I searched for the pressure at which the lattice parameter c of Hf2TiMoSi4 (Pmmm) is 7.4157 Å, give or take 0.0070 Å, using r2SCAN in VASP. For the setting itself, the options are limited to 0, 4, 8, 12 and 16 GPa.

The run at 0 GPa came first, with 7.5239 Å. With the current value too high, and given that pressure usually shortens the lattice parameters, the sensible next step was 4 GPa. It produced 7.4839 Å. From a linear estimate through the last two runs, the target should be at about 10.8 GPa. At 12 GPa, the nearest available setting, the result was 7.4192 Å. That was close enough, so the search ended after three runs.